## Crystals of space group R3m with a given maximum zone-centre phonon frequency without LO shift

For 11 crystals of space group R3m, the question is which one has a maximum zone-centre phonon frequency without LO shift of 683.1 cm⁻¹ within 20.0 cm⁻¹. Runs use PET-OMat-S with UPET 0.3.1, one crystal at a time. Known bulk modulus of the candidates, from earlier calculations:

```
candidate    bulk modulus (GPa)
TiMoCN                      272
Al3GaSb3As                   51
Mg2Pb3Se2S3                  53
ZnAlSbS                      50
Al2Ga2InAs5                  59
ScAl2In2N5                  144
TaVWC2                      269
HfWCN                       293
Mg5TeSe2S2                   44
GaB3SbN3                     75
Al2In3SbAs4                  50
```

In earlier results for crystals of space group R3m, those whose bulk modulus is higher mostly have a higher maximum zone-centre phonon frequency without LO shift. The selection follows this rule, restricted to crystals of space group R3m.

Starting with TiMoCN, the calculated maximum zone-centre phonon frequency without LO shift is 660.7 cm⁻¹.

Too low: the search moves to a higher bulk modulus, choosing HfWCN (293 GPa). The result is 691.0 cm⁻¹.

This matches the target of 683.1 cm⁻¹ within the tolerance, so the crystal is the one looked for.